Which of these 9 crystals that contain titanium has a density of states near the Fermi level of 0.588 states/eV per atom, to within 0.020 states/eV per atom? We work through them one at a time with PBEsol in GPAW. The following table collects the mean nearest-neighbour distance of the candidates from earlier calculations.

```json
[
  {"candidate": "CsTiSeO", "structure": "Pmm2", "mean nearest-neighbour distance (Å)": 2.31},
  {"candidate": "TiInAgPd", "structure": "F-43m", "mean nearest-neighbour distance (Å)": 2.79},
  {"candidate": "TiTa2Si3Ge3", "structure": "C2", "mean nearest-neighbour distance (Å)": 2.60},
  {"candidate": "TiW2", "structure": "I4/mmm", "mean nearest-neighbour distance (Å)": 2.70},
  {"candidate": "Ti2SiSn", "structure": "P-6m2", "mean nearest-neighbour distance (Å)": 2.68},
  {"candidate": "TiVSi4", "structure": "Amm2", "mean nearest-neighbour distance (Å)": 2.47},
  {"candidate": "TiWO5", "structure": "Amm2", "mean nearest-neighbour distance (Å)": 1.88},
  {"candidate": "Ti2SiGe", "structure": "Pmmm", "mean nearest-neighbour distance (Å)": 2.62},
  {"candidate": "HfTiN2", "structure": "P4/mmm", "mean nearest-neighbour distance (Å)": 2.19}
]
```

For crystals that contain titanium, earlier results show a density of states near the Fermi level that is mostly higher where the mean nearest-neighbour distance is larger. We let this guide which candidate to try.

We begin with TiTa2Si3Ge3 and obtain 0.250 states/eV per atom. To bring the value up we choose a larger mean nearest-neighbour distance: TiInAgPd has 2.79 Å and gives 0.595 states/eV per atom. That is close enough to 0.588 states/eV per atom, and this crystal is the one we were after.